The question for TaP (WC type) is at which biaxial strain in the (0001) plane its minimum optical phonon frequency reaches 338.0 cm⁻¹, within 0.7 cm⁻¹. We answer it with PBE calculations in GPAW. The available settings are -1.2, 0, +1.2 and +2.4 %, and any answer must come from this list.

The search begins at 0 %, with a result of 334.2 cm⁻¹. The result falls short of the target, but one run alone cannot show which way to move. We therefore ran +2.4 %, which gives 324.1 cm⁻¹. From a linear estimate through the last two points, the target lies near −0.9 %. We ran the closest available setting, −1.2 %, and obtained 338.0 cm⁻¹. The value is within the tolerance, and we stopped the search at this point, after three runs in total.